NiCu4AgSn2 (Amm2): adjusting the biaxial strain in the (100) plane to reach a set density

The task in this exercise is to find the biaxial strain in the (100) plane that brings the density of NiCu4AgSn2 (Amm2) to 9.57 g/cm³, to within 0.01 g/cm³, using PBEsol as implemented in VASP 6.6.1. Calculations are available only at the following settings: -0.5, 0, +0.5 and +1 %.

To start, we try 0 %, which gives 9.53 g/cm³.

Recall that stretching a crystal usually lowers its density. The value so far being too low, the next run takes −0.5 %, and the result is 9.58 g/cm³. Here the result meets the target within the tolerance, and the search is complete after two runs.